## Finding the share of Se replaced by S that gives Ga2TeSe (single layer) a chosen lattice parameter a

For Ga2TeSe (single layer), we searched for the share of Se replaced by S at which the lattice parameter a equals 3.8183 Å to within 0.0040 Å, using PET-OMAD-S+D3(BJ) as implemented in UPET 0.3.1. The setting can take only the values 0, 33.3, 66.7 and 100 %, and no other values were available for the calculations.

At 100 %, the first calculation yields 3.7887 Å. Because the first run was made at an extreme setting and its value came out too low, the search can move in one direction only. With 66.7 %, the result is 3.8156 Å. This is within the tolerance, so the search is complete.